For Zr2N2O (I4/mmm), I searched for the pressure that sets its minimum optical phonon frequency to 138.48 cm⁻¹, within 1.00 cm⁻¹, using PBEsol in Quantum ESPRESSO 7.5. I could only run the calculations at 0, 1.5, 3 and 4.5 GPa, so the answer has to come from those settings.

My first run, at 0 GPa, gives 163.18 cm⁻¹. At the edge of the available range, the first setting gives a value above the target. The search is thus restricted to one side. Setting 1.5 GPa is tried next and yields 155.73 cm⁻¹. The linear estimate from the last two runs is about 5.0 GPa. The nearest setting I can use is 4.5 GPa, which gives 139.05 cm⁻¹. That is close enough to the target of 138.48 cm⁻¹, so the search ends after three runs.